# Tuning the lattice parameter c of TaNb3VN5 (R3m) by pressure

Aim: the pressure that brings the lattice parameter c of TaNb3VN5 (R3m) to 37.161 Å, within 0.010 Å. Method: PBEsol in Quantum ESPRESSO 7.5. My calculations are restricted to the settings 0, 2, 4, 6 and 8 GPa, so I cannot evaluate any value in between.

Run 1 is at 0 GPa. It gives 37.377 Å. The last run left the value too high. Given that pressure usually shortens the lattice parameters, the next setting should be 2 GPa. With it I get 37.298 Å.

A straight line through the last two runs reaches the target at about 5.5 GPa. The nearest available setting is 6 GPa, which gives 37.164 Å. With this the target is met, and I close the search after three runs.

Below, the runs described in this protocol are given in the order in which I made them.

| pressure (GPa) | c (Å) |
|---|---|
| 0 | 37.377 |
| 2 | 37.298 |
| 6 | 37.164 |